Finding the biaxial strain in the (0001) plane that gives AgAu3O2 (R-3m) a chosen volume per atom

We want the biaxial strain in the (0001) plane at which AgAu3O2 (R-3m) has a volume per atom of 17.280 Å³, with a tolerance of 0.010 Å³. Each run is a PBEsol calculation in the unnamed plane-wave code. Only the following settings can be used in a run: -1.5, -0.75, 0, +0.75 and +1.5 %.

Starting at 0 %, the calculation gives 17.257 Å³. At this point the result is too low. It is known that stretching a crystal usually gives it more volume. Applying this, the next setting is +1.5 %, and the run gives 17.363 Å³. The results at 0 % and +1.5 % enclose the target. A run at +0.75 %, between them, gives 17.313 Å³. The search ends without a match. The target of 17.280 Å³ lies between the results for the neighbouring settings 0 % and +0.75 %, but neither result is within the tolerance. The closer of the two is 0 %, with 17.257 Å³. A straight line between the two results reaches the target at about +0.31 %.